# Searching crystals of space group P6_3mc for a chosen transverse speed of sound

We had 10 crystals of space group P6_3mc and wanted one with a transverse speed of sound of 3.425 km/s, give or take 0.070 km/s. Each candidate took its own PBEsol calculation in VASP, one after the other.

The table below gave the volume per atom for every candidate, taken from earlier calculations.

| candidate | volume per atom (Å³) |
|---|---|
| CuSeCN | 19.22 |
| Ga2InSb3 | 30.62 |
| CdS | 24.81 |
| AlGaCO | 10.56 |
| ZnHgSe2 | 25.59 |
| LiFeN | 10.46 |
| HgS | 25.54 |
| SiSn | 26.91 |
| ZnS | 19.24 |
| RbSnAs | 32.82 |

For crystals of space group P6_3mc, earlier results suggested that when the volume per atom was larger, the transverse speed of sound was mostly lower. That steered the choice. We picked RbSnAs to start with, and it came out at 1.877 km/s. To bring the value up, the next pick had a smaller volume per atom. It was CuSeCN, whose volume per atom was 19.22 Å³, and the result was 2.019 km/s. The value was too low. Next came LiFeN, a crystal with a smaller volume per atom (10.46 Å³), and it gave 3.385 km/s. This was the crystal we wanted, so we stopped there.